### Screening crystals that contain indium by estimated Vickers hardness

The question is which of 9 crystals that contain indium has an estimated Vickers hardness of 3.1 GPa, within 0.1 GPa. I calculated the estimated Vickers hardness one candidate at a time with SG4 in VASP.

The table below lists the volume per atom of every candidate, as known from earlier calculations.

| candidate | volume per atom (Å³) |
|---|---|
| Ga2In5N7 (R3m) | 14.28 |
| InSb (zinc blende) | 34.56 |
| In2SbAs (Pmn2_1) | 31.21 |
| Ga2In5Sb7 (R3m) | 32.81 |
| In2SbAs (P-4m2) | 31.27 |
| Ga3InSb4 (P-43m) | 29.91 |
| InAs (zinc blende) | 28.15 |
| In2SbAs (Pmm2) | 31.22 |
| Ga2In5As7 (R3m) | 26.56 |

In earlier results for crystals that contain indium, the ones with a larger volume per atom mostly had a lower estimated Vickers hardness, which is what I used here.

The first run, on In2SbAs (Pmn2_1), gives 3.3 GPa.

This is too high, so a crystal with a larger volume per atom is next: In2SbAs (Pmm2), with 31.22 Å³. It gives 3.3 GPa.

With the value too high, the next candidate is In2SbAs (P-4m2), with a larger volume per atom (31.27 Å³). It yields 3.3 GPa.

Since the value is too high, the next choice is Ga2In5Sb7, whose volume per atom is larger at 32.81 Å³. The result is 3.1 GPa.

So Ga2In5Sb7, at 3.1 GPa, meets the target of 3.1 GPa after four runs.